Controlling the mean nearest-neighbour distance of GaSb (zinc blende) with the share of Ga replaced by In

Runs with LDA in CP2K were used to locate the share of Ga replaced by In at which the mean nearest-neighbour distance of GaSb (zinc blende) equals 2.640 Å to within 0.007 Å. The set of possible settings is fixed: 0, 25, 50, 75 and 100 %.

A first calculation at 0 % returns 2.622 Å. The first result, taken at the outermost setting, was under the target. The search can only move one way from there, so 50 % followed, giving 2.682 Å. The straight line through the two most recent points crosses the target at about 15 %. Running at 25 %, the nearest option, gives 2.655 Å. Settings 0 % and 25 % are neighbours, and their results enclose 2.640 Å. Neither is close enough. The nearest result is 2.655 Å, from 25 %. Drawing a straight line between the two, the target would be reached near 14 %.